A crystal with a target maximum zone-centre phonon frequency without LO shift from a set of crystals that contain germanium

Target: a maximum zone-centre phonon frequency without LO shift of 928.67 cm⁻¹, within 30.00 cm⁻¹, among 14 crystals that contain germanium. Each candidate is calculated in turn with r2SCAN in the unnamed plane-wave code.

For all candidates, the mean atomic mass is known beforehand:

| candidate | structure | mean atomic mass (u) |
|---|---|---|
| Zr2TiGeO8 | I-4 | 35.9 |
| SrAuGe3 | I4mm | 100.5 |
| WSiGe | P3_212 | 94.9 |
| Ge11Sn3 | R3m | 82.5 |
| Ge3P4 | P31c | 48.8 |
| Ge5SnN8 | R-3m | 42.4 |
| GeC | P3m1 | 42.3 |
| LiAuGe | P6_3/mmc | 92.2 |
| BaAlGe | P-6m2 | 79.0 |
| Ge3P4 | P6_3/m | 48.8 |
| GeO2 | P3_121 | 34.9 |
| MgAg2GeSe4 | I-4 | 78.6 |
| Si3Ge3N8 | P-6 | 29.6 |
| K2Au2GeSe4 | Fddd | 95.6 |

Earlier results for crystals that contain germanium show that those with a higher mean atomic mass mostly have a lower maximum zone-centre phonon frequency without LO shift, which guides the choice.

The search begins with SrAuGe3, at 219.60 cm⁻¹.

Too low, so we move to a lower mean atomic mass: GeO2, with 34.9 u, gives 944.03 cm⁻¹.

This lies within tolerance, so this crystal is the one sought.